I want to find which of the 13 crystals of space group Pnma reaches a maximum atomic spin moment of 0.65 μB, within 0.10 μB. To answer this I calculate one candidate at a time with PBEsol in Quantum ESPRESSO 7.5.

The candidates and their mean nearest-neighbour distances, taken from earlier calculations, are listed below.

| candidate | mean nearest-neighbour distance (Å) |
|---|---|
| LiFeNO4 | 1.5548 |
| Co2Ge | 2.3397 |
| Fe3C | 1.9483 |
| LaMnO3 | 2.0615 |
| LiFeAsO4 | 1.8260 |
| MnS2 | 2.2457 |
| YMnO3 | 2.0221 |
| NaTi2O4 | 2.0399 |
| LiFePO4 | 1.6960 |
| MnO2 | 1.8806 |
| TiFeO3 | 1.9676 |
| MnCoSi | 2.3098 |
| NaMnPO4 | 1.7417 |

Earlier results for crystals of space group Pnma show that those with a larger mean nearest-neighbour distance mostly have a smaller maximum atomic spin moment. This relation guides the choice among the candidates. The first calculation, for MnO2, gives a maximum atomic spin moment of 2.46 μB. The value lies above the target, which points to a larger mean nearest-neighbour distance. The next candidate is MnS2, with 2.2457 Å, and it yields 2.09 μB. Above the target, so next comes Co2Ge, whose mean nearest-neighbour distance is larger at 2.3397 Å. It gives 0.60 μB. That is within tolerance of the target, so this is the crystal the search was for.